I searched 9 crystals of space group P-4m2 that contain carbon for an elastic constant C12 of 100.2 GPa, allowing 3.0 GPa either way, calculating one candidate at a time with SevenNet-0 in SevenNet 0.13.0.

Earlier calculations give the formation energy for all candidates. I list them below.

\begin{tabular}{lr}
\hline
candidate & formation energy (eV/atom) \\
\hline
MgScGaC2 & 0.3699 \\
MoSiC2 & 0.2027 \\
TiSiC2 & -0.2129 \\
ScGaCdC2 & 0.6614 \\
ScZnGaC2 & 0.3485 \\
WSiC2 & 0.2168 \\
TaSiC2 & -0.0478 \\
NbSiC2 & -0.0014 \\
ScGaCuC2 & 0.4005 \\
\hline
\end{tabular}

The choice of candidates follows earlier results for crystals of space group P-4m2 that contain carbon: there, those whose formation energy is higher mostly have an elastic constant C12 that is higher as well. The first candidate was ScZnGaC2. Its elastic constant C12 came out as 163.3 GPa. The value lies above the target, so I went on to TaSiC2, whose formation energy is lower (−0.0478 eV/atom). It gave 63.3 GPa. Following a straight line through the last two results leads to a formation energy of about 0.0984 eV/atom. I ran NbSiC2, the nearest remaining candidate at −0.0014 eV/atom, and obtained 80.0 GPa. Too low. I picked MoSiC2 next, with a higher formation energy of 0.2027 eV/atom, and obtained 98.2 GPa. With this result within the tolerance, the search is over after four runs, and this is the crystal I was after.